## A search for effective hole mass among crystals of space group P-4m2 that contain selenium

Among 8 crystals of space group P-4m2 that contain selenium, which one reaches an effective hole mass of 0.488 mₑ, within 0.010 mₑ? Calculations with r2SCAN in GPAW 26.7.0 go through them one at a time.

The table below shows each candidate's band gap, as found in earlier calculations.

| candidate | band gap (eV) |
|---|---|
| CdPbSe2 | 1.05 |
| LiInSe2 | 1.69 |
| LiIn3As2Se2 | 0.78 |
| MgZn3Se4 | 2.17 |
| LiGa3As2Se2 | 1.22 |
| ZnHgSe2 | 0.41 |
| Zn3HgSe4 | 1.00 |
| ZnCdSe2 | 1.30 |

For crystals of space group P-4m2 that contain selenium, earlier data suggest the band gap and the effective hole mass mostly rise together: a larger band gap usually means a larger effective hole mass. This steers the search.

The first candidate is LiGa3As2Se2, with an effective hole mass of 0.288 mₑ. That is too low, so a crystal with a larger band gap is next: LiInSe2, whose band gap is 1.69 eV. It gives 0.486 mₑ. This crystal meets the target, so the search is done.